The problem is to find the pressure at which the volume per atom of ReMoTe4 (P-6m2) reaches 25.40 Å³, within 0.10 Å³. Calculations with rVV10 in the unnamed plane-wave code are used to answer it. Only the settings 0, 1, 2, 3 and 4 GPa may be used for runs. Intermediate values are not accessible.

The calculation at 0 GPa, our starting point, gives 26.83 Å³. We know from physics that pressure lowers the volume per atom. With the present value too high, the appropriate next setting is 1 GPa, and the calculation there gives 26.14 Å³. From a linear estimate based on the last two runs, the target should be reached at about 2.1 GPa. The run at 2 GPa, the nearest possible setting, gives 25.59 Å³. The change was in the right sense but too small. The next run is therefore made further on, at 3 GPa, and gives 25.08 Å³. No available setting meets the target of 25.40 Å³. It lies between the results for the neighbouring settings 2 GPa and 3 GPa, but both fall outside the tolerance. The nearest result is that for 2 GPa, namely 25.59 Å³, and linear interpolation places the target at about 2.4 GPa.